Which strain along [001] under uniaxial stress brings the volume per atom of Mg2Si (antifluorite) to 20.97 Å³? We accept results within 0.03 Å³. Each run is done with VASP at the LAK level. Runs are only possible at -1.5, 0, +1.5 and +3 %.

Run 1 is at +3 % and gives 21.43 Å³.

So far the result is too high. From physics, stretching a crystal usually gives it more volume. The next setting is chosen on the side this points to. 0 % gives 20.98 Å³. The target is met at 0 %, which gives 20.98 Å³. The search took two runs.